Calculations with PBEsol in FLEUR were made, one candidate at a time, to find which of 11 crystals of space group R-3m had a minimum direct gap of 1.9 eV within 0.1 eV. Relaxation of the structures had been done with HSE06, ahead of the calculations listed here. Each candidate's mean atomic mass, known beforehand, is given in the table below.

```
candidate  mean atomic mass (u)
LiScO2                    20.97
ScAgO2                    46.21
AlCuO2                    30.63
ScAuTe2                  124.28
CuScO2                    35.12
LiInO2                    38.44
ScAuO2                    68.48
NbAgN2                    57.20
AlAgO2                    41.71
LiInS2                    46.47
GaCuO2                    41.32
```

Among crystals of space group R-3m, earlier results had shown that the minimum direct gap was mostly smaller where the mean atomic mass was higher. The candidates were picked with this in mind.

The calculation for AlAgO2, taken first, gave 2.8 eV.

Too high, so the search moved to a higher mean atomic mass, choosing ScAuO2 at 68.48 u. It gave 1.9 eV.

This was the crystal that was sought, and the search stopped after two runs.